We want to know at which strain along [111] under uniaxial stress the mean nearest-neighbour distance of Li2AuSb (F-43m) comes to 2.8446 Å, allowing 0.0004 Å either way. r2SCAN calculations in GPAW 26.7.0 will tell us. You can only run the calculation at the following settings: 0, +0.8, +1.6 and +2.4 %.

Starting at +0.8 %, we obtain 2.8414 Å. We are below the target. To find out which direction helps, we run at +2.4 % as well, which gives 2.8361 Å. Drawing a straight line through the last two results, we expect the target at about -0.17 %. We run at the closest available setting, 0 %, and get 2.8447 Å. This is within the tolerance, so the search ends here.